At which biaxial strain in the (001) plane does CdTe (zinc blende) have a density of 5.798 g/cm³? A deviation of up to 0.005 g/cm³ is accepted. The search uses Stillinger-Weber calculations run in LAMMPS. The set of accessible settings is limited to 0, +0.5, +1 and +1.5 %.

At +0.5 %, the first run gives 5.836 g/cm³. Status: the value is too high. Known relation: stretching a crystal usually lowers its density. Next setting: +1.5 %. Result: 5.781 g/cm³. The last two results define a straight line. It meets the target near +1.19 %. The next run is at +1 %, the nearest available setting, and gives 5.808 g/cm³. The settings +1 % and +1.5 % are neighbours in the range. The target of 5.798 g/cm³ lies between their results. Neither result is within the tolerance. The closer one is +1 %, with 5.808 g/cm³. A straight line between the two results reaches the target at about +1.19 %.